It is asked at which share of Se replaced by S the mean nearest-neighbour distance of Cd3HgSe4 (Pm) reaches 2.57 Å, within 0.01 Å. The question is answered by calculations with PET-MAD-S 1.6+D3(BJ) in UPET. The settings open to calculation are restricted to 0, 25, 50, 75 and 100 %.

The first run, at 75 %, gives 2.55 Å.
Because the value is too low and the direction of the required change is not yet known, a second calculation is performed at 50 %. The result is 2.57 Å.
This value lies within the tolerance of the target, so the search is concluded after two runs.